**Setting strain along a shortest lattice vector under uniaxial stress to reach a given minimum direct gap in GeBi2Te4 (single layer)**

Target: minimum direct gap of GeBi2Te4 (single layer) at 0.451 eV ± 0.006 eV. Variable: strain along a shortest lattice vector under uniaxial stress. Method PBEsol, program CP2K. Geometry from a prior relaxation with r2SCAN. Runs are available only at -1, 0, +1 and +2 %.

Start at 0 %. Result: 0.558 eV. Value too high. Probe at +1 % to find the direction: 0.505 eV. Estimate by straight line: +2.0 %. Next run at +2 %: 0.450 eV. The result is close enough to 0.451 eV. Search ends.